Target: an electron affinity of 3.453 eV, tolerance 0.080 eV, among 10 films with (010) faces. The calculations use vdW-DF in SIESTA 5.4.2 and treat one candidate at a time. All structures were relaxed with PBEsol before these calculations. The table lists the band gap of every candidate, taken from earlier calculations.

```
candidate	crystal structure	film	band gap (eV)
AlGa3SbAs3(010)	Cm	4.1 Å	1.63
Ta2O5(010)	Pmmn	6.5 Å	1.94
SiGe3Cl(010)	–	13 Å, H-capped, Cl at the surface	0.41
AlGaSe3(010)	Cm	3.8 Å	1.01
SiGe3F(010)	–	13 Å, H-capped, F at the surface	0.36
YVPb2O6(010)	Amm2	6.2 Å	2.35
SiGe3H(010)	–	13 Å, H-capped, H at the surface	0.52
Al2CdSnSb4(010)	Cm	4.5 Å	1.00
SiGe3Br(010)	–	13 Å, H-capped, Br at the surface	0.37
Al3GaS6(010)	Cm	5.4 Å	1.80
```

Earlier results for films with (010) faces show a trend: as the band gap grows, the electron affinity mostly falls. This trend steers the choice of the next candidate. The first candidate is YVPb2O6(010), with an electron affinity of 2.639 eV. The result falls short of the target. We move to a smaller band gap and pick Al3GaS6(010) (1.80 eV), which gives 4.050 eV. The linear estimate from the last two results is a band gap of about 2.03 eV. The nearest remaining candidate is Ta2O5(010), at 1.94 eV, which gives 3.486 eV. This crystal is the one the search looks for, and the search ends after three runs.